### Pressure as a means to set the volume per atom of Al3GaTe4 (I422)

This search seeks the pressure at which the volume per atom of Al3GaTe4 (I422) equals 24.5 Å³ within 0.2 Å³, computed with PBEsol in VASP. The accessible settings are restricted to 0, 1.5, 3 and 6 GPa.

The run at 0 GPa returns 26.4 Å³.

The result so far is too high. Given that pressure lowers the volume per atom, 1.5 GPa is run next and yields 25.3 Å³.

A straight line through the last two runs reaches the target at about 2.6 GPa. The nearest available setting, 3 GPa, gives 24.4 Å³.

This meets the target of 24.5 Å³ within tolerance, ending the search after three runs.